# Density of HfBrN (Pmmn) versus pressure: search for a target value

For HfBrN (Pmmn), the pressure giving a density of 7.86 g/cm³ (within 0.05 g/cm³) is determined by PBE+D3(BJ) calculations in VASP. Only the settings 0, 2, 4, 6 and 8 GPa are accessible to the calculations.

The first run, at 0 GPa, gives 7.19 g/cm³. Because pressure raises the density, a value that is too low points to the next setting, 2 GPa. It gives 7.59 g/cm³. By linear estimate from the last two runs, the target lies at about 3.4 GPa. The run at 4 GPa, the nearest setting available, gives 7.86 g/cm³. The result is within tolerance, which ends the search after three runs.

All runs so far, in chronological order:

| pressure (GPa) | density (g/cm³) |
|---|---|
| 0 | 7.19 |
| 2 | 7.59 |
| 4 | 7.86 |